At which biaxial strain in the (001) plane does SiO2 (rutile) have a minimum direct gap of 4.6 eV, to within 0.1 eV? We address this with PBE+D3(BJ) calculations in SIESTA. Runs were possible only at the settings -3, -1.5, 0, +1.5 and +3 %.

We begin at 0 %. The result is 5.0 eV. This is too high. One run does not show which direction to go, so a second run is made at −1.5 %. It gives 5.3 eV. By a linear estimate, the target lies at roughly +2.0 %. The run is made at +1.5 %, the nearest available setting. It returns 4.8 eV. The last two runs suggest, on a straight line, a setting of about +2.7 %. The closest available choice is +3 %, which gives 4.6 eV. The result falls within the tolerance. In total, the search took four runs.